The strain along the line at right angles to a shortest lattice vector under uniaxial stress at which the minimum direct gap of ZrHfSe4 (single layer) reaches 0.98 eV, within 0.02 eV, is sought here by calculations with GLLB-SC in GPAW 26.7.0. The crystal structures had previously been relaxed with PBEsol. The settings considered here are restricted to -2.4, -1.2, 0, +1.2 and +2.4 %.

The first run, at 0 %, yields 1.12 eV. Since the value is too high and the direction of change is not yet known, a second calculation is carried out at +1.2 %, yielding 1.16 eV.

The direction of the previous step was incorrect. At -2.4 %, on the other side, 0.83 eV is obtained. From a straight line through the two most recent results, the target is expected at about -0.8 %. The run is made at -1.2 %, the nearest available setting, and gives 0.98 eV. With this value, the target of 0.98 eV is met within the tolerance, so the search was ended after four runs.